Which pressure gives BN (wurtzite) a Grüneisen parameter of 0.84, within 0.01? Runs with PET-OMAD-S in UPET 0.3.1 settle it. The available settings are 0, 4, 8 and 16 GPa, and no others can be run.

First run: 8 GPa, result 0.73.

That is too low, and one run does not show which way to go. A second run at 0 GPa gives 0.84.

This meets the target of 0.84 within the tolerance, and the search ends after two runs.